# Searching among crystals of space group C2/m for a chosen transverse speed of sound

Calculations with PET-OMAD-S in UPET, made one candidate at a time, are used to find which of 10 crystals of space group C2/m reaches a transverse speed of sound of 1.8 km/s, within 0.1 km/s.

The table that follows sets out the volume per atom for each candidate, taken from earlier calculations.

| candidate | volume per atom (Å³) |
|---|---|
| Al3Cu4 | 12.812 |
| Ta2Nb2VN5 | 10.147 |
| Sc5InN6 | 11.373 |
| W3Mo2Si10 | 13.333 |
| Zr5HfN6 | 11.708 |
| Na6ZnGe2 | 24.759 |
| Zr3Ti2VC6 | 11.062 |
| Zr2Hf3N5 | 11.535 |
| Cu3AuSn4 | 19.309 |
| Sc4GaInN6 | 11.128 |

Earlier results for crystals of space group C2/m show that those with a larger volume per atom mostly have a lower transverse speed of sound, which helps to guide the choice.

Beginning with Sc4GaInN6, we obtain a transverse speed of sound of 4.7 km/s. The last result is too high. Going to a larger volume per atom means Cu3AuSn4, with 19.309 Å³, and its result is 1.8 km/s. At 1.8 km/s, Cu3AuSn4 is close enough to 1.8 km/s, so the search ends after two runs.